Using VASP 6.6.1 with PBEsol, I looked for the share of S replaced by Te at which the density of PbS (rock salt) came to 8.013 g/cm³, allowing a deviation of 0.030 g/cm³. I was limited to runs at 0, 25, 50, 75 and 100 %, so no intermediate settings were tried.

The first run, at 25 %, gave 7.863 g/cm³. The result fell short of the target, and I did not yet know which way to go, so I ran 50 % next to find out. It gave 7.995 g/cm³. That matched the target of 8.013 g/cm³ within the tolerance, so I stopped.